## Search over pressure for a chosen volume per atom of TaPtGe (P4/nmm)

I want to know at which pressure the volume per atom of TaPtGe (P4/nmm) reaches 16.699 Å³, within 0.040 Å³. I answer this with r2SCAN calculations in VASP 6.6.1. The available runs cover 0, 2, 4 and 6 GPa and nothing in between.

At 0 GPa the result is 17.020 Å³. With the value too high, I used what is known from physics: pressure lowers the volume per atom. That pointed me to 4 GPa, and the run gave 16.611 Å³. The runs at 0 GPa and 4 GPa bracket the target. Next is 2 GPa, between the two: 16.812 Å³. Neither 2 GPa nor 4 GPa gives a result within the tolerance, although these neighbouring settings bracket the target of 16.699 Å³. 4 GPa is the closer of the two, with 16.611 Å³. If the value changes linearly between them, the target lies at about 3.1 GPa.

I list the runs below in the same order as I carried them out.

```
pressure (GPa)  volume per atom (Å³)
0                             17.020
4                             16.611
2                             16.812
```